We search for the biaxial strain in the (100) plane that brings the effective hole mass of TiSi2O6 (C2) to 2.701 mₑ within 0.010 mₑ, using PBEsol in VASP. The available runs cover -1, -0.5, 0, +0.5 and +1 % and no settings in between.

We start at +1 % and obtain 2.626 mₑ.

Because the first run sits at an end of the range and falls short, the search continues on the one remaining side. Setting +0.5 % follows and yields 2.681 mₑ.

The step helps but does not reach the target. The next run, at 0 %, gives 2.731 mₑ.

No setting meets the tolerance. The target of 2.701 mₑ lies between the results for the neighbouring settings 0 % and +0.5 %, but neither result comes close enough. The nearer one is +0.5 %, with 2.681 mₑ, and a straight line between the two results reaches the target at about +0.30 %.